The question was at which pressure the mean nearest-neighbour distance of HfZn2SnO6 (R3) reached 1.992 Å, within 0.002 Å. It was answered with PBEsol calculations in GPAW. Runs were available for 0, 4, 8 and 16 GPa, and only for these.

A first run was made at 0 GPa. It gave 2.002 Å.

The value so far was too high. Because pressure usually brings the atoms closer together, the next run used 4 GPa, which gave 1.991 Å.

This lay close enough to 1.992 Å, and the search was ended after two runs.

Interpolation between the runs put exactly 1.992 Å at about 3.64 GPa.